The search here runs through 12 crystals that contain zirconium, looking for a formation energy of -0.6468 eV/atom within 0.1000 eV/atom. Each candidate is calculated in turn with PBEsol, using VASP 6.6.1.

Earlier calculations already give the volume per atom of each candidate, as the table shows.

| candidate | structure | volume per atom (Å³) |
|---|---|---|
| ZrSi5Ge3C3 | Pm | 15.273 |
| Zr2Hf3N5 | R-3m | 11.521 |
| Li4ZrTi3 | I4mm | 18.829 |
| ZrHfNb4 | F-43m | 19.327 |
| ZrHf2MoO8 | P-42m | 10.649 |
| Zr3TiH8 | I4/mmm | 8.462 |
| ZrNb3Si4 | Pm | 15.634 |
| Zr3Hf2CN4 | R-3m | 11.803 |
| ZrCdAu6Se4S2 | P1 | 23.456 |
| Zr2NbVO8 | Cmm2 | 11.783 |
| ZrNb2Pb3O9 | Pm | 13.588 |
| Zr4Ge3Sn | P3m1 | 21.334 |

Guided by earlier results for crystals that contain zirconium, the search relies on the finding that those with a larger volume per atom mostly show a higher formation energy.

Starting with Zr4Ge3Sn, the calculation gives -0.1422 eV/atom.

Since the value is above the target, ZrHfNb4 follows, its volume per atom of 19.327 Å³ being smaller. It returns 0.0491 eV/atom.

That result for ZrHfNb4 does not fit the rule of thumb, showing that more than volume per atom is at play. More candidates remain to be tried. Since the value is above the target, ZrNb3Si4 follows, its volume per atom of 15.634 Å³ being smaller. It returns -0.7217 eV/atom.

This is the crystal the search was looking for, found after three runs.